We search 13 crystals of space group Pmc2_1 that contain platinum for a shear modulus of 52.54 GPa, within 2.00 GPa, calculating one candidate at a time with PET-OMat-S in UPET. The following table gives each candidate with its formation energy, taken from earlier calculations.

```json
[
  {"candidate": "Ta3NbPt2", "formation energy (eV/atom)": -0.3349},
  {"candidate": "NiPtSiGe", "formation energy (eV/atom)": -0.4372},
  {"candidate": "NbPt2Si3", "formation energy (eV/atom)": -0.6308},
  {"candidate": "Al2CoPt", "formation energy (eV/atom)": -0.6141},
  {"candidate": "PtIrSi2", "formation energy (eV/atom)": -0.7189},
  {"candidate": "CoPtSi2", "formation energy (eV/atom)": -0.6164},
  {"candidate": "TiPtGe2", "formation energy (eV/atom)": -0.4588},
  {"candidate": "TiPtSi2", "formation energy (eV/atom)": -0.5799},
  {"candidate": "Pt2WSi3", "formation energy (eV/atom)": -0.4966},
  {"candidate": "NiPdPtSi", "formation energy (eV/atom)": -0.3609},
  {"candidate": "PdPtSi2", "formation energy (eV/atom)": -0.5974},
  {"candidate": "FePtB2", "formation energy (eV/atom)": -0.0769},
  {"candidate": "TaPt2Si3", "formation energy (eV/atom)": -0.5858}
]
```

Since earlier results for crystals of space group Pmc2_1 that contain platinum mostly pair a higher formation energy with a lower shear modulus, the candidates are chosen accordingly.

A first calculation for TiPtGe2 gives 39.18 GPa. This is too low, so a crystal with a lower formation energy is next: PdPtSi2, with a formation energy of -0.5974 eV/atom. It gives 61.03 GPa. A straight line through the last two results puts the target at a formation energy of about -0.5435 eV/atom. Of the remaining candidates, TiPtSi2 comes nearest (-0.5799 eV/atom) and gives 51.67 GPa. This crystal satisfies the tolerance and is the one looked for, and the search concludes after three runs.